Among 8 films that contain oxygen, I look for one with a maximum atomic spin moment of 1.13 μB, within 0.09 μB, calculating one candidate at a time with PBE in the unnamed code. Here is the density of states near the Fermi level for each candidate, as known from earlier calculations.

| candidate | crystal structure | film | DOS within 0.2 eV of the Fermi level (states/eV per atom) |
|---|---|---|---|
| NaLaNi2O4(010) | Amm2 | 9.1 Å | 0.35 |
| TiV3O8(010) | Immm | 9.7 Å | 0.30 |
| YTiO3(100) | Pnma | 8.6 Å | 0.26 |
| VO2(100) | – | 9 Å, O at the surface | 0.40 |
| TiRuO4(100) | Cmmm | 6.5 Å | 0.42 |
| SrEuO2(110) | P4/mmm | 10.3 Å | 0.62 |
| V2SeO3(100) | – | 9 Å, Se at the surface | 0.46 |
| NaFeO2(11-20) | R-3m | 4.6 Å | 0.36 |

Earlier results for films that contain oxygen show that those with a higher density of states near the Fermi level mostly have a larger maximum atomic spin moment, and I use that to guide the choice.

I start with TiRuO4(100), which gives 0.93 μB. Too low, so I move to a higher density of states near the Fermi level. V2SeO3(100) has 0.46 states/eV per atom and comes out at 1.14 μB. This meets the target 1.13 μB within the tolerance, and the search ends with this crystal.